### The biaxial strain in the (001) plane at which InCuTe2 (I-42d) reaches a given mean nearest-neighbour distance

The question here is what biaxial strain in the (001) plane brings the mean nearest-neighbour distance of InCuTe2 (I-42d) to 2.6602 Å, within 0.0010 Å. Runs with r2SCAN in VASP are used to find it. The data set contains runs for -2, -1, 0, +1 and +2 %, and for no other settings.

The search starts at 0 %, where the result is 2.6453 Å.

We know that stretching a crystal usually moves its atoms apart. With the value so far too low, the next run is placed at +2 %. It gives 2.6604 Å.

The result is within the tolerance, so the search stops here.

If one interpolates between the runs, a value of exactly 2.6602 Å corresponds to about +1.97 %.